# Screening crystals of space group I-42m for a given maximum zone-centre phonon frequency without LO shift

I looked for a crystal among 9 crystals of space group I-42m with a maximum zone-centre phonon frequency without LO shift of 333.54 cm⁻¹, within 20.00 cm⁻¹, calculating the maximum zone-centre phonon frequency without LO shift for one candidate at a time with PET-OMat-S in UPET.

Each candidate's volume per atom was already available from earlier calculations. I list them here.

| candidate | volume per atom (Å³) |
|---|---|
| Ga3AlAs4 | 23.752 |
| ZnCu2GeTe4 | 28.008 |
| LaAl2BiO6 | 11.056 |
| LaYTi2O6 | 12.078 |
| BeHg3O4 | 14.628 |
| NaAlHg2S4 | 25.047 |
| Na3PO4 | 14.036 |
| ScZn2CuSe4 | 24.203 |
| RbV2BiO6 | 12.156 |

I picked the next candidate using a trend seen in earlier results for crystals of space group I-42m, where those with a larger volume per atom mostly have a lower maximum zone-centre phonon frequency without LO shift.

Starting with ScZn2CuSe4, I obtain 271.86 cm⁻¹.

To raise the result, I turned to Ga3AlAs4, which has a smaller volume per atom of 23.752 Å³. Its result is 343.17 cm⁻¹.

With this result, the crystal meets the target value 333.54 cm⁻¹, and no further candidates were needed.